At what share of B replaced by P does the lattice parameter c of YRu3B2 (P6/mmm) come to 3.052 Å, within a tolerance of 0.004 Å? Calculations with r2SCAN in VASP 6.6.1 are used to find out. Calculations for this entry are available only at 0, 8.33, 16.67 and 25 %.

The opening run is made at 25 % and comes out at 3.070 Å. Too high at the extreme setting, so the next run moves inward. At 8.33 % the result is 3.040 Å. Taking a straight line through the previous two runs, the target falls at about 15.0 %, and the closest setting that can be used, 16.67 %, produces 3.060 Å. Although 8.33 % and 16.67 % are adjacent settings whose results enclose the target of 3.052 Å, neither falls within the tolerance, so the search finds no match. Of the two, 16.67 % comes closest at 3.060 Å. A linear interpolation between them suggests the target would be reached near 13.3 %.